We want the biaxial strain in the (0001) plane at which Ge (P6_3/mmc) has a mean nearest-neighbour distance of 2.4315 Å, with a tolerance of 0.0020 Å. Each run is a Tersoff calculation in LAMMPS. The available settings are -2, -1, 0, +1 and +2 %. Values between them cannot be run.

The first run, at +2 %, gives 2.4535 Å. At this point the result is too high. It is known that stretching a crystal usually moves its atoms apart. Applying this, the next setting is +1 %, and the run gives 2.4515 Å. The target is not yet reached, but the direction is correct. The next setting is 0 %, which gives 2.4495 Å.

The last step went the right way but not far enough. The next run is further on, at −2 %. It gives 2.4167 Å. A linear estimate from the last two runs puts the target near −1.1 %. We use the closest available setting, −1 %. It gives 2.4328 Å. This is within the tolerance, so the search ends.